Tuning the electron affinity of Cd4TeSeS2 (Cm) through the thickness of a film with (010) faces

Calculations with VASP, using PBEsol, are employed to determine the thickness of a film with (010) faces at which the electron affinity of Cd4TeSeS2 (Cm) equals 3.96 eV to within 0.03 eV. Calculations are, however, available only at 4.3, 6.4, 8.6 and 10.7 Å, so the answer must be drawn from these settings alone.

The first run, at 4.3 Å, gives 3.61 eV. 8.6 Å is taken next, because the first run, made at the outermost setting, returned a value that was too low and so left only one direction open. The value at 8.6 Å is 4.15 eV.

Between 4.3 Å and 8.6 Å the target must be crossed, and so 6.4 Å is chosen next. The result is 3.98 eV. This agrees with the target of 3.96 eV to within the tolerance, and the search ends after three runs.